For Ca (fcc), we look for the biaxial strain in the (111) plane that gives a mean nearest-neighbour distance of 3.907 Å (within 0.001 Å). Calculations with PET-OMat-S in UPET will tell us. We can only run the calculation at a fixed set of settings. These are -1, 0, +1 and +2 %.

We begin with a run at 0 %. It returns 3.903 Å. Physics tells us that stretching a crystal usually moves its atoms apart. The value is too low, so we step to +1 %. The result is 3.905 Å.

A linear estimate gives about +2.0 %. We pick +2 %, the closest available setting. The run gives 3.907 Å. This is close enough to the target of 3.907 Å. We stop here.